The task is to find the strain along [010] under uniaxial stress at which Sn2TeS3 (C2) has a minimum direct gap of 1.82 eV, to within 0.01 eV. I use r2SCAN in VASP for the runs. Only the following settings can be used for a run: -2.4, -1.6, -0.8 and 0 %.

I start at 0 %, which gives 1.88 eV. Because the first run, at the end of the range, gave a value that was too high, I could only move in one direction. I chose −0.8 % and obtained 1.85 eV. A linear estimate from the last two runs puts the target near −1.60 %, so I run at −1.6 %, the closest setting available. It gives 1.82 eV. This result is close enough to the target of 1.82 eV, and I end the search after three runs.